Search over thickness of a film with (001) faces for a target electron affinity of AgCl (rock salt)

Calculations with PBE0@PBE in GPAW were used to find at which thickness of a film with (001) faces the electron affinity of AgCl (rock salt) came to 3.813 eV, within 0.006 eV. All crystal structures came from an earlier relaxation with r2SCAN. Only 5.5, 11.1, 16.6 and 22.2 Å were available as settings for the runs.

At 5.5 Å, the first result was 3.720 eV. The value from the first run, made at the edge of the available settings, was too low. This left settings on one side only. 11.1 Å came next and gave 3.777 eV.

The last step went the right way but not far enough, so the next run was at 22.2 Å, further on. It gave 3.831 eV. The runs at 11.1 Å and 22.2 Å bracketed the target. A run at 16.6 Å, between the two, gave 3.813 eV. That value was close enough to 3.813 eV, and the search stopped there, having taken four runs.